### Finding the right thickness of a film with (11-20) faces for a target surface energy in Al2CS (R3m)

At which thickness of a film with (11-20) faces does the surface energy of Al2CS (R3m) come to 1.293 J/m², within 0.008 J/m²? I tried to answer this with PBE calculations in the unnamed plane-wave code. Only the following settings could be computed: 5.2, 6.9, 8.7 and 10.4 Å.

I started at 10.4 Å and got 1.147 J/m². Because I had started at an extreme setting and fallen short, there was only one direction left to go. I moved to 6.9 Å and obtained 1.168 J/m². Still not there, although the trend is right. A step further, to 5.2 Å, gives 1.298 J/m². Since this is within the tolerance, there was no need for another run.